## Dependence of the lattice parameter b of Si3Ge2SnC2 (Cmm2) on the pressure

This section describes how I searched for the pressure at which the lattice parameter b of Si3Ge2SnC2 (Cmm2) equals 8.04 Å within 0.01 Å, with calculations at the GFN1-xTB level in tblite. Only 0, 2.5, 5 and 7.5 GPa can be used as settings.

Starting at 0 GPa, I obtain 8.07 Å. At this point the result was too high. It is known that pressure usually shortens the lattice parameters, so the next run used 2.5 GPa and gave 8.04 Å. The value is within the tolerance, so the search was complete after two runs.